To find which of 11 crystals that contain bismuth reaches a maximum zone-centre phonon frequency without LO shift of 698.83 cm⁻¹ within 20.00 cm⁻¹, the maximum zone-centre phonon frequency without LO shift is calculated for one candidate after another with MACE-MPA-0 in MACE 0.3.16. The table lists the bulk modulus of every candidate, taken from earlier calculations.

| candidate | structure | bulk modulus (GPa) |
|---|---|---|
| BiAsO4 | Cmmm | 160 |
| NiSiBi2O6 | R3 | 121 |
| CdBi2O6 | P4_2/mnm | 106 |
| NaLi6BiO6 | R-3m | 87 |
| Lu2BiSb | R-3m | 58 |
| Li4GaIn2Bi | R-3m | 28 |
| Al3Ga4BiAs6 | I-4m2 | 62 |
| InAu2BiO4 | P-3m1 | 92 |
| YV2BiO8 | I-4 | 135 |
| CaBiAsO6 | P312 | 102 |
| GaCu2BiO4 | P-3m1 | 102 |

Among crystals that contain bismuth, a higher bulk modulus mostly goes with a higher maximum zone-centre phonon frequency without LO shift, according to earlier results. The search uses this. For Al3Ga4BiAs6, the first candidate, the maximum zone-centre phonon frequency without LO shift comes out as 334.83 cm⁻¹. The value is below the target, so YV2BiO8 comes next. Its bulk modulus, 135 GPa, is higher, and its result is 800.24 cm⁻¹. From the last two points, a linear estimate points to a bulk modulus of roughly 119 GPa. NiSiBi2O6, with 121 GPa, is the nearest candidate left. Its result is 710.26 cm⁻¹. The target value 698.83 cm⁻¹ is met by this crystal, and the search stops.